Find which of 13 crystals that contain nitrogen has an elastic constant C44 within 6 GPa of 143 GPa. Each candidate is calculated in turn, using PBEsol in the unnamed plane-wave code.

We begin with the formation energy of each candidate, known from earlier calculations.

| candidate | structure | formation energy (eV/atom) |
|---|---|---|
| Y3CuN | Pm-3m | -0.6890 |
| ScTi2N | P6_3/mmc | -0.9732 |
| HgCN2 | R-3m | 0.4844 |
| Lu5Y2GaN8 | P4/mmm | -1.6200 |
| ZrHfTiN3 | P3m1 | -1.8836 |
| AlGaIn4N6 | P3m1 | -0.2586 |
| VWN | R3m | -0.5937 |
| YInN2 | P4/mmm | -0.7972 |
| YSc2Al2N5 | R-3m | -1.5990 |
| MgZn3C4N8 | R-3m | -0.1878 |
| HfTi2CN2 | I4mm | -1.6008 |
| Ti3NbN4 | P4/mmm | -1.7310 |
| Zr2HfNbN4 | I-4m2 | -1.7266 |

Earlier results for crystals that contain nitrogen show that those with a higher formation energy mostly have a lower elastic constant C44. This guides the choice. The calculation for ZrHfTiN3, taken first, gives 204 GPa. Too high, so YInN2 is tried next, with its higher formation energy of -0.7972 eV/atom. Result: 108 GPa. A linear estimate from the last two results gives a formation energy of roughly -1.1933 eV/atom. The closest remaining candidate is ScTi2N, at -0.9732 eV/atom, which gives 47 GPa. Contrary to the rule of thumb, ScTi2N took the result further from the target. The formation energy alone does not decide the matter, and we go on. Since the value falls short of the target, we choose a lower formation energy: Ti3NbN4 (-1.7310 eV/atom), which gives 147 GPa. This is the crystal we were looking for, so the search ends here.